Adjusting the strain along [0001] under uniaxial stress to set the density of ZnHgSeS (R3m)

Calculations at the Stillinger-Weber level in LAMMPS were used to locate the strain along [0001] under uniaxial stress at which ZnHgSeS (R3m) attains a density of 6.644 g/cm³, to within 0.004 g/cm³. Runs can be carried out only at -3.6, -2.4, -1.2 and 0 %, with no intermediate settings.

At 0 %, the initial run returns 6.585 g/cm³.

So far the value is too low. It is known that stretching a crystal usually lowers its density, and the search therefore continues with -2.4 %, for which we obtain 6.643 g/cm³.

This value is within the tolerance, so the search ends after two runs.